Finding the share of Na replaced by Li that gives Na (hcp) the wanted lattice parameter c

At which share of Na replaced by Li does the lattice parameter c of Na (hcp) reach 5.01 Å, within 0.05 Å? We answer this with PBEsol calculations in VASP. Only 0, 33.3, 83.3 and 100 % are available as settings for the runs.

At 33.3 %, the first calculation yields 5.75 Å. Since the value is too high and one point gives no direction, we add a run at 83.3 %, which yields 5.20 Å.

We keep going the same way and try 100 %, which gives 5.02 Å. The result falls within the tolerance, and we stop after three runs.